We wish to identify which of 11 point defects in crystals that contain selenium comes within 0.10 % of a change in volume per atom of -1.29 %. Each candidate is calculated separately in VASP with PBE+D3(BJ). The table below lists the distance to the site's neighbours of each candidate, as known from earlier calculations.

```json
[
  {"candidate": "Mo4Se3S5", "crystal structure": "P3m1", "defect": "Ta-doped, cell of 36 atoms", "mean distance to neighbours (Å)": 2.44},
  {"candidate": "TiSnSeS3", "crystal structure": "P3m1", "defect": "16.7% As", "mean distance to neighbours (Å)": 2.61},
  {"candidate": "HfSe2", "crystal structure": "CdI2 type", "defect": "P-doped, −0.5% biaxial strain in the (0001) plane, cell of 27 atoms", "mean distance to neighbours (Å)": 2.53},
  {"candidate": "Mo2Se3S", "crystal structure": "P3m1", "defect": "V-doped, cell of 24 atoms", "mean distance to neighbours (Å)": 2.47},
  {"candidate": "NbW3Se8", "crystal structure": "Pmm2", "defect": "Bi-doped, cell of 24 atoms", "mean distance to neighbours (Å)": 2.77},
  {"candidate": "SiSe2", "crystal structure": "Ibam", "defect": "6.25% Cl", "mean distance to neighbours (Å)": 2.34},
  {"candidate": "NbWSe2S2", "crystal structure": "P3m1", "defect": "V-doped, cell of 24 atoms", "mean distance to neighbours (Å)": 2.44},
  {"candidate": "MoSe2", "crystal structure": "P6_3/mmc", "defect": "6.25% P, −3% biaxial strain in the (0001) plane", "mean distance to neighbours (Å)": 2.39},
  {"candidate": "TaMoTeSe3", "crystal structure": "P3m1", "defect": "Bi-doped, cell of 24 atoms", "mean distance to neighbours (Å)": 3.04},
  {"candidate": "W2TeSe3", "crystal structure": "P3m1", "defect": "Ta-doped, cell of 24 atoms", "mean distance to neighbours (Å)": 2.57},
  {"candidate": "HfTiTe2Se2", "crystal structure": "P2/m", "defect": "Br-doped, cell of 24 atoms", "mean distance to neighbours (Å)": 2.76}
]
```

To choose among the candidates, we can draw on earlier results for point defects in crystals that contain selenium. In these, crystals with a larger distance to the site's neighbours mostly have a larger change in volume per atom. The first candidate is Bi-doped NbW3Se8, with a calculated change in volume per atom of 4.89 %. Since the value is too high, the next candidate should have a smaller distance to the site's neighbours. We take SiSe2 with 6.25% Cl (2.34 Å) and find -1.36 %. With this result we have found the crystal we were looking for, and no further candidates need to be examined.